Consider 10 sheets that contain tin. Using PBE in VASP, we calculate the work function candidate by candidate until one reaches 5.32 eV within 0.03 eV. We start from what earlier calculations have already established, namely the mean nearest-neighbour distance of each candidate, given in the table that follows.

```
candidate	mean nearest-neighbour distance (Å)
SnTe2	2.98
TiSnS4	2.48
V2PtSnSe4S4	2.47
ZrTaSnSe5S	2.62
ZrTaSnS6	2.51
NbSn3S8	2.54
Ge2SnTeSe3S2	2.57
ReSnSe2S2	2.48
VSnSe2S2	2.48
ZrSnBi2Br2	2.92
```

For sheets that contain tin, earlier results indicate that mean nearest-neighbour distance and work function mostly run against each other. A larger mean nearest-neighbour distance tends to mean a smaller value of work function, and we let this steer the search.

We start with Ge2SnTeSe3S2, for which the calculation gives 5.47 eV. This is too high, so we turn to a crystal with a larger mean nearest-neighbour distance: ZrTaSnSe5S, whose mean nearest-neighbour distance is 2.62 Å. It gives 5.34 eV. We have therefore found the crystal we were looking for, after two runs in total.